Calculations with PBE+D3(BJ) in CP2K 2026.2 are used to determine the share of As replaced by P at which the volume per atom of AlAs (zinc blende) equals 22.051 Å³, within 0.100 Å³. The settings at which a calculation may be performed are restricted to 0, 25, 50, 75 and 100 %.

A starting value of 20.204 Å³ is obtained at 100 %. The value from the first run, made at a limiting setting, is too low. The search is thus confined to one side, and 50 % is tried next, giving 21.434 Å³.

A straight-line estimate from the last two runs gives approximately 25 %. The nearest possible setting, 25 %, is taken, and a value of 22.086 Å³ results. This value is accepted, as it lies within the tolerance of the target.